We seek, among 10 antimony-doped crystals, a crystal with a substitution energy of 0.445 eV to within 0.100 eV. Each candidate is calculated in turn with r2SCAN, using the unnamed code. As a starting point, the following table lists the change in volume per atom for each candidate, as known from earlier calculations.

| candidate | crystal structure | defect | change in volume (%) |
|---|---|---|---|
| Nb4As3P | Cm | Sb-doped, cell of 48 atoms | 1.3 |
| In2S3 | R-3c | Sb-doped, cell of 40 atoms | 2.0 |
| Zn5Be2Se3S4 | R3m | Sb-doped, cell of 42 atoms | 1.1 |
| PtSn2 | fluorite | Sb-doped, cell of 24 atoms | 0.3 |
| TaGe2 | P6_222 | Sb-doped, cell of 27 atoms | 1.8 |
| SiGe7 | Pmn2_1 | Sb-doped, cell of 32 atoms | 2.8 |
| In3AgP2Te2 | P-4m2 | Sb-doped, cell of 32 atoms | 1.3 |
| Li2MgBi | P4/mmm | Sb-doped, cell of 32 atoms | -0.8 |
| Hf3SiO8 | Immm | Sb-doped, cell of 48 atoms | 2.9 |
| AuSn4 | C2/c | Sb-doped, cell of 30 atoms | 0.2 |

Previous calculations on antimony-doped crystals indicate that the substitution energy is mostly higher where the change in volume per atom is larger. This relation, limited to antimony-doped crystals, is used to choose the next candidate. We begin with Sb-doped In3AgP2Te2, for which the calculation gives 2.060 eV. This is too high, so a crystal with a smaller change in volume per atom comes next: Sb-doped AuSn4, whose change in volume per atom is 0.2 %. It gives 0.153 eV. On a linear estimate from the last two results, the target corresponds to a change in volume per atom of roughly 0.4 %. The closest remaining candidate is Sb-doped PtSn2, at 0.3 %, which yields 0.470 eV. With this value inside the tolerance, the crystal in question has been found.